## KBe2BO3F2 (R-3c): setting the band gap by strain along [0001] under uniaxial stress

The question is which strain along [0001] under uniaxial stress brings the band gap of KBe2BO3F2 (R-3c) to 6.067 eV, within 0.010 eV. Calculations with PBEsol in VASP 6.6.1 answer it. The available settings are -1.2, 0, +1.2 and +2.4 %. No others can be run.

Run one is at 0 %. It gives 6.158 eV.

The result lies above the target. With one point, the trend is unknown. The next run, at -1.2 %, gives 6.218 eV.

The step increased the distance to the target. The search reverses to +1.2 %, which gives 6.097 eV.

The direction was right, the step too short. So the search continues to +2.4 %. The result is 6.036 eV.

Settings +1.2 % and +2.4 % are neighbours. Their results enclose 6.067 eV. Neither is within the tolerance. The nearest result belongs to +1.2 %: 6.097 eV. A linear estimate gives about +1.8 %.